# A search of films that contain tellurium for a specified ionisation energy

From 14 films that contain tellurium, a crystal is to be identified whose ionisation energy is 5.034 eV, within 0.060 eV. The ionisation energy is obtained one candidate at a time from HSE06@PBE calculations in GPAW 26.7.0. All calculations use crystal structures that had previously been relaxed with PBE.

The band gap of each candidate is known from earlier calculations and is listed below.

```
candidate        crystal structure                     film  band gap (eV)
NaBiTe2(11-20)                R-3m                    4.5 Å          2.168
TeO2(001)               P2_12_12_1                   13.2 Å          4.229
Ga2Te3(010)                     Cc                   12.9 Å          1.184
Cd3TeSeS(100)                 Imm2                    8.9 Å          1.822
Zn3TeSeS(010)                   Cm                    4.1 Å          3.482
Zn2TeSe(11-20)                P3m1                    6.3 Å          2.842
Cd3TeSe2(11-20)               P3m1                    9.0 Å          1.946
CdPbTeSe(11-20)                R3m                    8.7 Å          2.253
Zn4TeS3(10-10)                   –  13 Å, Te at the surface          1.543
Pb3Te2Se(10-10)              P-3m1                    7.9 Å          1.079
Li6TeO6(10-11)                 R-3                    5.0 Å          4.300
GeSnTeSe(11-20)                R3m                    8.5 Å          1.157
Zn4TeSeS2(010)                  Cm                    6.1 Å          2.978
ZnCdTe2(11-20)                P3m1                    9.0 Å          2.407
```

Earlier results for films that contain tellurium show that those with a larger band gap mostly have a higher ionisation energy. This guides the choice of candidates. The search begins with Ga2Te3(010). Its ionisation energy is calculated to be 5.308 eV. As the value exceeds the target, the next candidate should have a smaller band gap. This is Pb3Te2Se(10-10), at 1.079 eV, which gives 5.030 eV. This crystal is therefore the one sought, and the search ends.